**Setting the ionisation energy of GaInSb2 (R3m) by adjusting the thickness of a film with (11-20) faces**

Problem: find the thickness of a film with (11-20) faces for which the ionisation energy of GaInSb2 (R3m) is 5.306 eV, within 0.020 eV. Method: calculations with HSEsol, carried out in VASP. Before these calculations, the structures had been relaxed with PBE. Runs are possible at 4.5, 6.8, 9.1 and 11.4 Å and at no other setting.

We start at 9.1 Å. The result is 5.007 eV. The value lies below the target, but from one run we cannot tell which way to move. A run at 4.5 Å gives 5.311 eV. That result is close enough to 5.306 eV, and the search stops after two runs.